This search varies the biaxial strain in the (11-20) plane for GaInO3 (R3c). The target minimum direct gap is 1.30 eV, within 0.03 eV. Each run is a calculation with PBE in VASP. Runs are possible only at -3, -1.5, 0, +1.5 and +3 %.

First run at 0 %. Result: 1.52 eV. This is too high. The direction is not yet known, so a second run is made at -3 %. It gives 1.70 eV. The last two runs define a straight line. It meets the target near +3.7 %. The closest setting is +3 %, which gives 1.21 eV. From the last two runs, a straight line puts the target at about +1.9 %. At +1.5 %, the closest setting, the run gives 1.36 eV. Between +1.5 % and +3 % there is no further setting. The target 1.30 eV lies between their results. Neither is within the tolerance. We report +1.5 % as the closest, with 1.36 eV. A straight line through the two results gives about +2.1 %.

The table gives every run in sequence.

```
strain (%)	minimum direct gap (eV)
0	1.52
-3	1.70
3	1.21
1.5	1.36
```